**Searching among crystals that contain strontium for a chosen formation energy**

We want to find, among 11 crystals that contain strontium, one whose formation energy is -1.7862 eV/atom to within 0.1000 eV/atom. Each candidate is calculated in turn with MACE-MPA-0 in MACE.

The following table gives the volume per atom of the candidates, as found in earlier calculations.

| candidate | structure | volume per atom (Å³) |
|---|---|---|
| SrRuO3 | cubic perovskite | 12.620 |
| Sr4ZrHfTi2O12 | Pmm2 | 13.623 |
| SrCuO2 | P4/mmm | 13.589 |
| Sr3HfNb2O9 | Cmmm | 13.831 |
| Sr3ZrHfTiO9 | Amm2 | 13.788 |
| SrCaTa2O6 | I-42m | 12.990 |
| Sr4Te3S | Pm-3m | 35.618 |
| Ba3SrSb2 | Immm | 42.191 |
| SrNiCuAs2 | I-4m2 | 18.520 |
| Sr2MgOsO6 | Fm-3m | 12.696 |
| SrNiS3 | P6_3/mmc | 20.213 |

Earlier results for crystals that contain strontium show that those with a larger volume per atom mostly have a higher formation energy. This guides the choice of the next candidate. The first candidate is Sr3ZrHfTiO9, and its formation energy comes out as -3.3843 eV/atom. The value lies below the target, so the next candidate should have a larger volume per atom. We choose Sr4Te3S (35.618 Å³) and obtain -1.7988 eV/atom. It matches the target of -1.7862 eV/atom, and the search stops with this crystal.